**Determination of the pressure that yields a prescribed static permittivity in MgZnO2 (P3m1)**

A sequence of runs with PBE in VASP is carried out to identify the pressure at which the static permittivity of MgZnO2 (P3m1) equals 6.74 within 0.05. The settings considered here are restricted to 0, 5, 10 and 15 GPa.

The search is begun at 0 GPa, where 7.85 is found.

The first calculation used the setting at one end of the range and gave a value above the target. The search was accordingly restricted to the remaining side, where 5 GPa yielded 7.35.

From a straight line through the two most recent results, the target is expected at about 11.1 GPa. The run is made at 10 GPa, the nearest available setting, and gives 6.99.

A straight line through the last two runs reaches the target at about 13.5 GPa. The nearest available setting, 15 GPa, gives 6.75.

This lies within the tolerance, and the search was concluded after four runs.

All runs described above are listed in the table below in the order in which they were performed.

| pressure (GPa) | static relative permittivity |
|---|---|
| 0 | 7.85 |
| 5 | 7.35 |
| 10 | 6.99 |
| 15 | 6.75 |